At what share of S replaced by O does the mean nearest-neighbour distance of NaCu4S4 (P-3m1) reach 1.980 Å, within 0.020 Å? We answer this with MACE-MPA-0 calculations in MACE. We can carry out calculations at 0, 25, 50, 75 and 100 %, and at no other settings.

The first run, at 25 %, gives 2.185 Å. Too high, but a single run gives no direction, so we added a run at 0 %. It gives 2.313 Å. Drawing a straight line through the last two results suggests about 65 %. The nearest setting we can use is 75 %, giving 2.026 Å. The result moved towards the target without reaching it. Going further, to 100 %, gives 1.975 Å. This is close enough to 1.980 Å, and the search ends after four runs.